# Screening of crystals of three elements for a target minimum direct gap

This section searches 13 crystals of three elements for a minimum direct gap of 1.21 eV within 0.10 eV, calculating one candidate at a time with PBE+D3(BJ) in GPAW. Structural relaxation preceded the calculations and was carried out with PBEsol.

The mean atomic mass of each candidate is already known and is listed in the following table.

| candidate | mean atomic mass (u) |
|---|---|
| Si2GeN4 (Cc) | 26.40 |
| Mg6SO5 (P2/m) | 21.49 |
| MgZn3Te4 (I-42m) | 91.36 |
| SiGeO4 (P2_1) | 27.45 |
| CsPbBr3 (cubic perovskite) | 115.96 |
| Cd2HgTe3 (P3m1) | 134.70 |
| SrCa3O4 (C2/m) | 33.98 |
| Ga2InP3 (I-4m2) | 57.86 |
| Al3AsP2 (Imm2) | 36.30 |
| CsPbBr3 (I4/mcm) | 115.96 |
| Ag2HgI4 (I-4) | 131.99 |
| Zn3N2O8 (P2_1/c) | 27.09 |
| InAlN2 (P-6m2) | 42.45 |

For crystals of three elements, previous calculations indicate that the minimum direct gap is mostly smaller where the mean atomic mass is higher. The candidates are selected on this basis. The first calculation, for Si2GeN4, yields a minimum direct gap of 3.52 eV. The value lies above the target. Choosing a higher mean atomic mass, the next candidate is CsPbBr3 (cubic perovskite) at 115.96 u, giving 1.49 eV. A straight line through the two latest results reaches the target at a mean atomic mass near 128.31 u. With 131.99 u, Ag2HgI4 is the nearest remaining candidate and gives 1.24 eV. The crystal thus meets the target of 1.21 eV, and no further candidate is examined.